Goal: a mean nearest-neighbour distance of 2.5451 Å for InP (zinc blende), within 0.0010 Å, by varying the strain along [111] under uniaxial stress. All runs use Vashishta in LAMMPS. Each run must use one of the following settings: -2.4, -1.2, 0, +1.2 and +2.4 %.

At 0 %, the first calculation gives 2.5411 Å. The value is too low, and stretching a crystal usually moves its atoms apart. The next setting is therefore +1.2 %, with a result of 2.5432 Å. A straight line through the last two runs reaches the target at about +2.3 %. The nearest available setting, +2.4 %, gives 2.5457 Å. This is within the tolerance, so the search ends.